Here I look among 10 tantalum-doped crystals for one with a substitution energy of -2.88 eV within 0.07 eV, calculating each candidate in turn with PET-MAD-S 1.6 in UPET 0.3.1. From earlier calculations, the candidates have the following changes in volume per atom.

| candidate | crystal structure | defect | change in volume (%) |
|---|---|---|---|
| WMo3C4 | Imm2 | Ta-doped, cell of 32 atoms | 0.6 |
| MoSi2 | P6_222 | Ta-doped, cell of 27 atoms | 0.8 |
| Hf4Co7Ge6 | Im-3m | Ta-doped, cell of 34 atoms | -0.7 |
| Ti4Si3Ge | Fmmm | Ta-doped, cell of 32 atoms | 0.4 |
| HfTiSi4 | P2/c | Ta-doped, cell of 24 atoms | 0.1 |
| TiAg | P4/nmm | Ta-doped, cell of 32 atoms | 0.1 |
| NbAs | WC type | Ta-doped, cell of 36 atoms | 0.0 |
| La2Bi | I4/mmm | Ta-doped, cell of 30 atoms | -3.1 |
| ZrVN2 | P-3m1 | Ta-doped, −4.5% biaxial strain in the (0001) plane, cell of 36 atoms | -0.2 |
| ReMoO6 | P4mm | Ta-doped, cell of 32 atoms | 1.9 |

I choose using a trend from earlier results for tantalum-doped crystals: where the change in volume per atom is larger, the substitution energy is mostly lower.

First I calculate Ta-doped Ti4Si3Ge: 0.77 eV. Too high. I move to a larger change in volume per atom and choose Ta-doped ReMoO6 (1.9 %), which gives -2.84 eV. This crystal is the answer, and I need no further candidates.